**A target formation energy among crystals that contain hafnium**

Which of 15 crystals that contain hafnium has a formation energy of −1.286 eV/atom, within 0.100 eV/atom? We calculate the formation energy for one candidate at a time with PBE in the unnamed code. The mean nearest-neighbour distance of every candidate is already known from earlier calculations. The table below collects these values.

<table>
<tr><th>candidate</th><th>structure</th><th>mean nearest-neighbour distance (Å)</th></tr>
<tr><td>NaLaHf2O6</td><td>Cmmm</td><td>2.183</td></tr>
<tr><td>HfSi2SnO8</td><td>Imm2</td><td>1.822</td></tr>
<tr><td>Hf2Sn2TeSe2S5</td><td>P1</td><td>2.582</td></tr>
<tr><td>Hf5NbCN5</td><td>P3m1</td><td>2.262</td></tr>
<tr><td>HfTi2WO8</td><td>Cmm2</td><td>1.980</td></tr>
<tr><td>Hf3Ta3Sb2</td><td>Pmm2</td><td>2.786</td></tr>
<tr><td>LiHf2FeO6</td><td>R3</td><td>2.028</td></tr>
<tr><td>ZrHfGe2O8</td><td>I-4</td><td>1.854</td></tr>
<tr><td>Hf3Al2W3C4</td><td>P-3m1</td><td>2.295</td></tr>
<tr><td>HfPdWSi</td><td>Pmmm</td><td>2.740</td></tr>
<tr><td>Zr3HfSe8</td><td>Pmm2</td><td>2.689</td></tr>
<tr><td>Zr2HfTiS8</td><td>P-4m2</td><td>2.519</td></tr>
<tr><td>Mg2ZrHfO6</td><td>P4/mmm</td><td>2.213</td></tr>
<tr><td>HfMo2</td><td>cubic Laves</td><td>2.831</td></tr>
<tr><td>HfV2MoO8</td><td>P2</td><td>1.957</td></tr>
</table>

The choice is guided by earlier results for crystals that contain hafnium: those whose mean nearest-neighbour distance is larger mostly have a formation energy that is higher.

First up is Hf2Sn2TeSe2S5, which gives −0.818 eV/atom.

That is too high, so we turn to a crystal with a smaller mean nearest-neighbour distance: Zr2HfTiS8, whose mean nearest-neighbour distance is 2.519 Å. It gives −1.228 eV/atom.

So this crystal is the one sought, found in two runs.